Which of 10 crystals that contain bromine reaches a band gap of 2.51 eV within 0.10 eV? I address this with rev-vdW-DF2 calculations in VASP 6.6.1, one candidate after another. I start from the formation energy values of the candidates, known from earlier calculations and collected in the following table.

| candidate | structure | formation energy (eV/atom) |
|---|---|---|
| ZnPbBiBr | P-6m2 | -0.28 |
| Al2InTlBr8 | P-1 | -1.18 |
| Al2SbBr | P-6m2 | -0.08 |
| Sb4BrN | P3m1 | 0.17 |
| TiMnSe2Br2 | Pmm2 | -0.98 |
| PbBr2 | R-3m | -1.14 |
| LiTaAuBr6 | R3 | -0.99 |
| MgZnBr4 | P2/m | -1.41 |
| NiIBr | R3m | -0.50 |
| PdBrCl | P2/c | -0.54 |

Since earlier results for crystals that contain bromine mostly pair a higher formation energy with a smaller band gap, I use the formation energy to pick which candidate to try.

A first calculation for Al2SbBr yields 0.00 eV.

The value lies below the target, so I select PbBr2, with a lower formation energy of -1.14 eV/atom. I find 2.45 eV.

This crystal is the one sought, as its value is close enough to 2.51 eV to meet the tolerance.